### Choosing the share of Rb replaced by Ba for a desired lattice parameter a in RbAu (CsCl type)

The aim of this search is to find the share of Rb replaced by Ba at which the lattice parameter a of RbAu (CsCl type) reaches 4.0711 Å, within 0.0007 Å. The question is answered with r2SCAN+D4 calculations in the unnamed code. The calculations are possible at the settings 0, 3.7, 6.25 and 12.5 % and at no others.

The initial run is made at 3.7 % and gives 4.0659 Å. The value lies below the target. Since one run alone does not indicate the direction to take, a second calculation is done at 6.25 %, which gives 4.0623 Å. The last two runs define a straight line that crosses the target at about 0.0 %. Of the available settings, 0 % is closest, and it yields 4.0715 Å. With this result the target of 4.0711 Å is met within the tolerance, and the search ends.